GaP (wurtzite): reaching a target minimum direct gap by varying the biaxial strain in the (0001) plane

This search concerns GaP (wurtzite). We want its minimum direct gap to come to 1.14 eV, within 0.03 eV, by choosing the biaxial strain in the (0001) plane. Each setting is calculated with LDA in GPAW 26.7.0. The calculations can be done only at -1.5, -0.75, 0, +0.75 and +1.5 %.

The first run is at 0 %. It gives 1.27 eV. We are above the target. With one run, the trend is unknown. The next run is at -0.75 % and gives 1.41 eV.

The last two runs give a linear estimate of about +0.70 %. The nearest available setting is +0.75 %. There we get 1.14 eV. The tolerance is met. The search took three runs in total.